At which pressure does the mean nearest-neighbour distance of ZnS (wurtzite) reach 2.218 Å, within 0.003 Å? We answer this with LDA calculations in GPAW. Only the settings 0, 2.5, 5 and 10 GPa are available for runs.

The first run, at 5 GPa, gives 2.250 Å. So far the result is too high. We know that pressure usually brings the atoms closer together. This points to 10 GPa as the next setting, which gives 2.218 Å. This falls within the tolerance. The search is complete after two runs.